At which strain along [100] under uniaxial stress does the transverse strain of Ni3Sn2Bi2 (Cm) reach −0.53 %, within 0.05 %? Calculations with PBE in Quantum ESPRESSO are used to find it. No settings other than -2, -1, +1 and +2 % can be run.

Run 1, at −1 %: 0.27 %. A crystal that is stretched in one direction usually shrinks across it. With the value too high, +2 % is the next setting, and it yields −0.52 %. That meets the target of −0.53 %. Search complete.